Crystals that contain chlorine: screening by minimum direct gap

This entry searches 14 crystals that contain chlorine for a minimum direct gap of 3.96 eV, allowing a deviation of 0.10 eV. Each candidate is calculated separately with PBE0@PBE in GPAW. Structural relaxation preceded these calculations and was carried out with PBE+D3(BJ).

The candidates, together with their known mean atomic mass, are as follows:

```json
[
  {"candidate": "BiSeCl", "structure": "Pnma", "mean atomic mass (u)": 108},
  {"candidate": "LiBiCl4", "structure": "C2/m", "mean atomic mass (u)": 60},
  {"candidate": "CdBiClO2", "structure": "P2_1/m", "mean atomic mass (u)": 78},
  {"candidate": "HfSnCl8", "structure": "P2", "mean atomic mass (u)": 58},
  {"candidate": "ZrHfCl8", "structure": "P2", "mean atomic mass (u)": 55},
  {"candidate": "MgCdCl4", "structure": "P2/c", "mean atomic mass (u)": 46},
  {"candidate": "In2BrClO2", "structure": "Pmm2", "mean atomic mass (u)": 63},
  {"candidate": "BiTeCl", "structure": "P6_3mc", "mean atomic mass (u)": 124},
  {"candidate": "CdCl2", "structure": "P-4m2", "mean atomic mass (u)": 61},
  {"candidate": "HfNCl", "structure": "Pmmn", "mean atomic mass (u)": 76},
  {"candidate": "HfCl4", "structure": "P2/c", "mean atomic mass (u)": 64},
  {"candidate": "CdCl2", "structure": "CdI2 type", "mean atomic mass (u)": 61},
  {"candidate": "InTeCl", "structure": "P6_3mc", "mean atomic mass (u)": 93},
  {"candidate": "YTeCl", "structure": "P6_3mc", "mean atomic mass (u)": 84}
]
```

For crystals that contain chlorine, previous results indicate that the minimum direct gap is mostly smaller where the mean atomic mass is higher. The choice of the next candidate is based on this trend. The first calculation concerns ZrHfCl8, and the result is 6.00 eV. The value lies above the target. The search therefore turns to InTeCl, whose mean atomic mass of 93 u is higher, and obtains 2.12 eV. Drawing a straight line through the last two points, one expects the target at a mean atomic mass of roughly 75 u. HfNCl, with 76 u, lies nearest to this and yields 4.01 eV. The search thus ends with this crystal, whose value matches the target of 3.96 eV within the tolerance.